Out of 10 crystals of four elements, we want one whose minimum direct gap comes to 2.433 eV, with a tolerance of 0.100 eV. The minimum direct gap is computed with HSE06 in VASP, one candidate after another. Before running these calculations, we relaxed all structures with r2SCAN.

The table below lists the mean atomic mass of each candidate, which is already known.

```
candidate  structure  mean atomic mass (u)
ZrHf2TiO8       Immm                  52.0
AlAu2BiO4      P-3m1                  86.7
ZnAlAsS          R3m                  49.8
BaPbPBr         Pmm2                 113.9
LaHfNO2         Pmma                  72.7
Ba2ZrHfO6      Fm-3m                  64.0
ScTlAg2S4        I-4                  74.2
KScSiO4         P6_3                  25.2
Y3ScIn2N6       Pmmm                  52.1
ScV2GaO8         P-1                  28.7
```

For crystals of four elements, earlier results suggest that the mean atomic mass and the minimum direct gap move in opposite directions: a higher mean atomic mass mostly means a smaller minimum direct gap. The choice of candidate follows this rule.

We start with Y3ScIn2N6, which gives 1.383 eV.

To bring the result up, we choose ScV2GaO8, whose mean atomic mass of 28.7 u is lower. Its result is 3.579 eV.

Drawing a straight line through the last two points, we expect the target near a mean atomic mass of 40.9 u. We pick ZnAlAsS (49.8 u), the nearest remaining, and get 2.282 eV.

The search stops here with no hit. Judging from the results and the selection rule, the mean atomic mass of the wanted crystal should lie between 28.7 u and 49.8 u, and no candidate left on the list has a mean atomic mass in that window. For reference, the nearest value came from ZnAlAsS: 2.282 eV.